# Screening crystals of space group I-4 for a target volume per atom

Among 14 crystals of space group I-4, we search for one with a volume per atom of 24.5 Å³ within 0.9 Å³, calculating each candidate separately with r2SCAN in VASP.

The table gives the known mean atomic mass of the candidates.

\begin{tabular}{lr}
\hline
candidate & mean atomic mass (u) \\
\hline
AlGaCdS4 & 48.19 \\
HfGe2SnO8 & 47.54 \\
InCu2BSe4 & 71.08 \\
KLaZrTiO6 & 41.31 \\
AlAgPbTe4 & 121.78 \\
BeAg2SnSe4 & 82.42 \\
ZnCuAgSnTe4 & 108.24 \\
InAg2BSe4 & 82.16 \\
ZnCuAgSnSe4 & 83.92 \\
CdHg4Te4Se & 150.41 \\
MgIn2SnAs4 & 84.04 \\
Be2GeSnSb4 & 87.05 \\
CaGa2Se4 & 70.77 \\
CdCuAgSnSe4 & 89.80 \\
\hline
\end{tabular}

Here we rely on earlier results for crystals of space group I-4, in which a higher mean atomic mass mostly goes together with a larger volume per atom.

For InAg2BSe4, the first candidate, the result is 23.5 Å³. Too low, then. Next is Be2GeSnSb4, whose mean atomic mass of 87.05 u is higher, and it yields 26.9 Å³. Too high, then. Next is ZnCuAgSnSe4, whose mean atomic mass of 83.92 u is lower, and it yields 24.7 Å³. So ZnCuAgSnSe4 is the answer, with 24.7 Å³, found after three runs.